The aim is to find which of 12 crystals of space group Immm has a mean nearest-neighbour distance of 2.7698 Å within 0.0300 Å. Calculations with PBEsol in the unnamed code treat the candidates one after the other.

The table below lists the mean atomic mass, which we know in advance for all candidates.

| candidate | mean atomic mass (u) |
|---|---|
| AlIn2Fe3Co6 | 64.81 |
| NaLiCu2Se2 | 52.49 |
| MnFeNi5Pd | 63.83 |
| Fe2Ni | 56.79 |
| Sc2GaN3 | 33.61 |
| NaLiCu2S2 | 36.86 |
| InCuAu2Sn2 | 134.95 |
| MgZn3F8 | 31.04 |
| Hf2SiSnO8 | 52.65 |
| NaLiCu2O2 | 31.50 |
| Ti2GeSnO8 | 34.59 |
| Y2Ni2Ge | 73.57 |

The choice follows a trend from earlier results: among crystals of space group Immm, a higher mean atomic mass mostly comes with a larger mean nearest-neighbour distance.

1. For MnFeNi5Pd, the first candidate, the calculation gives 2.5198 Å.
2. A higher mean atomic mass should raise the result, so we calculate Y2Ni2Ge, with 73.57 u, and find 2.6180 Å.
3. The result lies below the target, which points to InCuAu2Sn2 with its higher mean atomic mass of 134.95 u. It yields 2.7680 Å.

This makes it the crystal sought, and the search stops here.